## What strain along [001] under uniaxial stress gives TaSiSnC (Pmm2) the wanted mean nearest-neighbour distance

I want the strain along [001] under uniaxial stress at which TaSiSnC (Pmm2) has a mean nearest-neighbour distance of 2.145 Å, to within 0.001 Å. The runs are PBE calculations in VASP 6.6.1. I can only run the calculations at -1.5, -1, -0.5 and 0 %.

The first setting I try is -1.5 %. Result: 2.135 Å. Stretching a crystal usually moves its atoms apart. With the current value too low, that points me to -0.5 %, and the run there gives 2.142 Å. From a straight line through the last two runs the target should lie at about -0.07 %. At 0 %, the closest I can use, I get 2.145 Å. This is close enough to 2.145 Å, and the search ends.